Calculations at the PET-OMat-S level with UPET 0.3.1 were used to find the biaxial strain in the (100) plane for which the strain normal to the plane of PdSn (Pnma) equals 2.7 % to within 0.3 %. The available settings are restricted to -2, -1, +1 and +2 %.

The first calculation, performed at +1 %, yielded -1.3 %. The value obtained so far was too low. Since a crystal that is stretched in a plane usually gets thinner across it, the search moved to -1 %, which gave 1.4 %. A straight line through the last two runs reaches the target at about -2.0 %. The nearest available setting, -2 %, gave 2.9 %. The target of 2.7 % is thus met within the tolerance, and the search was concluded after three runs.